Using PBE in GPAW 26.7.0 with local orbitals, we compute the electron affinity of 14 films with (11-20) faces one by one until a candidate reaches 3.24 eV within 0.06 eV.

We list the band gap of all candidates, taken from earlier calculations, in the table below.

```json
[
  {"candidate": "CuCl(11-20)", "crystal structure": "wurtzite", "film": "5.7 Å", "band gap (eV)": 2.1},
  {"candidate": "LiGaS2(11-20)", "crystal structure": "R3m", "film": "3.6 Å", "band gap (eV)": 3.3},
  {"candidate": "InCuO2(11-20)", "crystal structure": "R-3m", "film": "10.1 Å", "band gap (eV)": 0.2},
  {"candidate": "CdSnBiP(11-20)", "crystal structure": "R3m", "film": "8.9 Å", "band gap (eV)": 0.5},
  {"candidate": "Pb2SeS(11-20)", "crystal structure": "R-3m", "film": "4.3 Å", "band gap (eV)": 1.7},
  {"candidate": "GeTe(11-20)", "crystal structure": "R3m", "film": "10.6 Å", "band gap (eV)": 0.7},
  {"candidate": "Cd2HgSeS2(11-20)", "crystal structure": "P3m1", "film": "8.5 Å", "band gap (eV)": 1.2},
  {"candidate": "MgCdSeS(11-20)", "crystal structure": "P3m1", "film": "8.4 Å", "band gap (eV)": 2.1},
  {"candidate": "Ga2BiSb(11-20)", "crystal structure": "R3m", "film": "9.0 Å", "band gap (eV)": 0.4},
  {"candidate": "AlBN2(11-20)", "crystal structure": "R3m", "film": "7.2 Å", "band gap (eV)": 1.9},
  {"candidate": "SiGe2Sn(11-20)", "crystal structure": "R3m", "film": "8.4 Å, H-capped", "band gap (eV)": 1.0},
  {"candidate": "PbSbAsO6(11-20)", "crystal structure": "P312", "film": "5.2 Å", "band gap (eV)": 2.6},
  {"candidate": "In2SbP(11-20)", "crystal structure": "R3m", "film": "4.4 Å", "band gap (eV)": 1.5},
  {"candidate": "Si5Sn(11-20)", "crystal structure": "P3m1", "film": "6.0 Å, H-capped", "band gap (eV)": 1.6}
]
```

The choice of candidates follows a trend seen in earlier results for films with (11-20) faces. In these, a larger band gap usually comes with a smaller electron affinity. The search begins with InCuO2(11-20), which yields 4.35 eV. Since the result is too high, the next candidate has a larger band gap. AlBN2(11-20) (1.9 eV) gives 2.87 eV. A straight line through the last two results puts the target at a band gap of about 1.5 eV. Of the remaining candidates, In2SbP(11-20) comes closest (1.5 eV) and gives 3.45 eV. From a straight line through the two most recent results, the target corresponds to a band gap of about 1.6 eV. The closest remaining crystal is Si5Sn(11-20) (1.6 eV), with a result of 3.22 eV. The value matches the target of 3.24 eV within the tolerance, so this crystal ends the search after four runs.